Calculations with optB86b-vdW in VASP 6.6.1 were performed for one candidate at a time, in order to identify among 8 crystals of space group I-4m2 one whose band gap is 3.219 eV, within 0.090 eV. Before the present calculations, all structures had been relaxed using r2SCAN.

The mean atomic mass of each candidate is already known and is listed below.

| candidate | mean atomic mass (u) |
|---|---|
| Al2BAsP2 | 34 |
| Ga2InSb2As | 95 |
| Zn5TeS4 | 58 |
| GeBi2Te2S2 | 116 |
| Li2MgZrO4 | 24 |
| GeAs2Te2S2 | 77 |
| Mg5Te4S | 66 |
| Ga5In3Sb8 | 104 |

For crystals of space group I-4m2, earlier results indicate that the band gap is mostly smaller where the mean atomic mass is higher. This was taken into account when the candidates were chosen.

1. A value of 0.000 eV was obtained for the first candidate, Ga2InSb2As.
2. Too low a result led to the choice of a crystal with a lower mean atomic mass, namely Li2MgZrO4 (24 u), which yielded 3.165 eV.

With this, the sought crystal was found after two runs in total.